The aim here is to find at which shear strain between [11-20] and [1-100] the mean nearest-neighbour distance of GaAs (wurtzite) comes to 2.4749 Å, within 0.0009 Å. I answer this with MACE-MPA-0 calculations in MACE. Calculations can be carried out only at the following settings: 0, +2.25, +4.5 and +6.75 %.

I started the search at +6.75 %, which gave 2.4689 Å. My first run, at an end of the range of settings, fell short of the target. With every remaining setting on one side of it, I continued with +4.5 % and obtained 2.4744 Å. With this value inside the tolerance, I stopped the search after two runs in total.